# A wanted density for AlNi (CsCl type): finding the right pressure

For AlNi (CsCl type), a density of 6.40 g/cm³ is wanted, with a tolerance of 0.02 g/cm³. The pressure is changed from run to run, and the density is calculated each time with LDA in GPAW 26.7.0. Calculations can be run only at the following settings: 0, 2.5, 5 and 10 GPa.

At 0 GPa, the first run gives 6.24 g/cm³. A value that is too low has been obtained. As pressure raises the density, the next run is made at 5 GPa. This run yields 6.40 g/cm³. The value of 6.40 g/cm³ found at 5 GPa lies within the tolerance, so the search is finished after two runs.